The search concerned 12 crystals that contain cadmium. An elastic constant C33 of 148 GPa, with a tolerance of 5 GPa, was to be found, and the candidates were calculated one at a time at the PET-OMat-S level with UPET. From earlier calculations, the following values of mean nearest-neighbour distance are available for the candidates.

```
candidate           mean nearest-neighbour distance (Å)
Zn4CdO5 (I-4m2)                                  2.0282
Be3Cd2TeS4 (R3m)                                 2.2504
ZnCdSe2 (R3m)                                    2.5368
BeCd5Te4Se2 (P3m1)                               2.6855
Cd8TeSe4S3 (R3m)                                 2.6312
CdHgS2 (P-4m2)                                   2.5775
Be4CdTe5 (I-4m2)                                 2.5047
K2CdCl4 (I4/mmm)                                 2.7519
K4CdAsP (R3m)                                    2.9753
CdCu3S4 (P3m1)                                   2.2979
Mg4ZnCd3Te8 (R3m)                                2.7861
Cd5Hg2S7 (R3m)                                   2.5737
```

In earlier results for crystals that contain cadmium, candidates with a larger mean nearest-neighbour distance mostly showed a lower elastic constant C33. The search is directed accordingly.

Be4CdTe5 was calculated first, yielding an elastic constant C33 of 84 GPa. A result below the target was obtained, so Zn4CdO5 was selected, having a smaller mean nearest-neighbour distance of 2.0282 Å. The calculation gave 149 GPa. This crystal is therefore the one that was sought, and the search is ended.